The question was at which biaxial strain in the (001) plane the volume per atom of NaLiSn4As4 (P2/m) would be 25.4 Å³, with a tolerance of 0.1 Å³. It was answered by runs with PBE in the unnamed code. At no setting other than -1.6, -0.8, 0, +0.8 and +1.6 % was a run possible.

The run at 0 % came first and gave 25.6 Å³. -0.8 % was tried next and gave 25.4 Å³. It had been chosen because the value was too high and because stretching a crystal usually gives it more volume. This met the tolerance, and the search stopped after two runs.